Target: a density of 6.031 g/cm³ for AlCo (CsCl type), within 0.007 g/cm³. The setting varied is share of Co replaced by Ni, and the density is calculated with MEAM using LAMMPS 22 Jul 2025. Runs are available only at 0, 25, 50, 75 and 100 %.

First, at 100 %: 5.974 g/cm³.

Too low at the extreme setting means every candidate left lies on one side of it. The next run uses 50 % and returns 6.029 g/cm³. Since this is within tolerance, the search ends after two runs.